### How the strain along [010] under uniaxial stress can be chosen to give ZrSe3 (P2_1/m) a set density

Using r2SCAN+D3(BJ) in VASP 6.6.1, we search for the strain along [010] under uniaxial stress at which the density of ZrSe3 (P2_1/m) equals 5.63 g/cm³ to within 0.01 g/cm³. We should keep in mind that runs are possible only at -1, 0, +1 and +2 %.

At +1 %, the first calculation gives a value of 5.66 g/cm³.

We know that stretching a crystal usually lowers its density. With the current value too high, this points us toward +2 %, and the run there gives 5.63 g/cm³. That falls within the tolerance, so no further runs are needed, and the search is complete after two runs.